Finding the pressure that gives TiVSi2 (Cmmm) a target lattice parameter b

Using PBE in Quantum ESPRESSO 7.5, we seek the pressure for which the lattice parameter b of TiVSi2 (Cmmm) comes to 4.11 Å, allowing a tolerance of 0.01 Å. Only the settings 0, 4, 8 and 12 GPa were available for the calculations, and any answer must be drawn from them.

Starting at 0 GPa, the calculation returns 4.27 Å.

The value so far was too high. Because pressure usually shortens the lattice parameters, the next run used 4 GPa, which gave 4.21 Å.

From the last two runs, a linear estimate puts the target at roughly 10.7 GPa. At 12 GPa, the closest setting available, the result is 4.11 Å.

That is close enough to the target of 4.11 Å, and the search is complete after three runs.

All of these runs are collected in the following table in the order in which they were carried out.

| pressure (GPa) | b (Å) |
|---|---|
| 0 | 4.27 |
| 4 | 4.21 |
| 12 | 4.11 |